# Determination of the biaxial strain in the (100) plane at which AuRuGe2 (Pmn2_1) attains a specified in-plane stress

This entry determines, by calculations with PBEsol in GPAW, the biaxial strain in the (100) plane that brings the in-plane stress of AuRuGe2 (Pmn2_1) to 2.207 GPa within 0.300 GPa. Calculations are available at the following settings only: -2, -1, +1 and +2 %.

A first run at −2 % gives −4.526 GPa.
The search has so far produced a value that is too low. Because more stretching needs more tensile stress, it proceeds to −1 %, where the result is −2.125 GPa.
A linear estimate from the last two results places the target near +0.8 %. The closest setting that can be used is +1 %, which yields 1.495 GPa.
Further along in the same direction, at +2 %, the result is 2.355 GPa.
The result meets the target within the tolerance, and the search stops here, after four runs.
Exactly 2.207 GPa would correspond, on interpolation between the runs, to about +1.83 %.